# Finding the pressure that gives RbHf2GaO6 (P4/mmm) a target band gap

At which pressure does RbHf2GaO6 (P4/mmm) attain a band gap of 3.348 eV, within 0.005 eV? HSE06@PBE calculations in GPAW address this. Geometry relaxation had been carried out with r2SCAN before these calculations. Runs are available at 0, 2.5, 5, 7.5 and 10 GPa and at no intermediate values.

Starting from 0 GPa, the result is 3.322 eV. Here the first setting, taken from one end of the range, gave too low a result. Consequently, the search moves to 2.5 GPa, which gives 3.346 eV. Since this matches the target of 3.348 eV within the tolerance, no further runs are needed.